Calculations at the PBEsol level in GPAW 26.7.0 are used here to find at which strain along [010] under uniaxial stress the mean nearest-neighbour distance of MgCuAg (Imma) equals 2.651 Å, within 0.001 Å. The available settings are -2, -1, 0, +1 and +2 %, and runs at settings in between are not possible.

The search begins at 0 %, which gives 2.667 Å.

That is too high, and one run does not show which way to go, so a second run follows at −1 %. It gives 2.676 Å.

Using a straight line through the two latest results gives about +1.8 %, and the run at +2 %, the nearest setting, gives 2.651 Å.

That is close enough to 2.651 Å, and the search stops after three runs.